At what biaxial strain in the (110) plane is the minimum direct gap of Al2BAs3 (I-4m2) equal to 0.78 eV, within 0.01 eV? We settle this with PBEsol calculations in GPAW. In this set of calculations, runs are possible at -1.5, -1, -0.5 and 0 % and nowhere in between.

A first run at -1 % comes out at 0.75 eV. That is too low, and one run cannot tell us which way to go, so we try -0.5 % next. It gives 0.78 eV. That meets the target, so we stop after two runs.